This page tracks a search through 12 crystals that contain selenium for a maximum zone-centre phonon frequency without LO shift of 269.50 cm⁻¹ within 5.00 cm⁻¹, with each candidate calculated separately in MACE at the MACE-MPA-0+D3(BJ) level. The mean atomic mass is already known for every candidate and is listed below.

| candidate | structure | mean atomic mass (u) |
|---|---|---|
| GeSnSe2S2 | Pm | 68.9 |
| SnSeS | P3m1 | 76.6 |
| In2SeS | P-6m2 | 85.2 |
| Sb3AsTe4Se2 | R3m | 110.9 |
| AlGaSe3 | C2/m | 66.7 |
| Bi2SeO2 | I4/mmm | 105.8 |
| Ga4Se3S | P3m1 | 68.5 |
| Zr2SeS3 | P3m1 | 59.6 |
| NaTlSe2 | R-3m | 96.3 |
| In2TeSe | P3m1 | 109.1 |
| Ga2TeSe | P-6m2 | 86.5 |
| WTeSe | P6_3mc | 130.1 |

Among crystals that contain selenium, a higher mean atomic mass has mostly gone together with a lower maximum zone-centre phonon frequency without LO shift in earlier results. We use this to choose the next candidate.

For Zr2SeS3, the first candidate, the calculation yields 319.66 cm⁻¹.

The target lies below this value. The next crystal should have a higher mean atomic mass, and SnSeS, at 76.6 u, is chosen. Its result is 305.03 cm⁻¹.

A straight line through the last two results puts the target at a mean atomic mass of about 117.9 u. Of the remaining candidates, Sb3AsTe4Se2 comes nearest with 110.9 u, and it gives 186.00 cm⁻¹.

Drawing a straight line through the two latest results suggests a mean atomic mass of roughly 86.8 u. The closest remaining crystal is Ga2TeSe, at 86.5 u, which yields 267.02 cm⁻¹.

That matches the target of 269.50 cm⁻¹ closely enough, and this crystal is the one the search was after.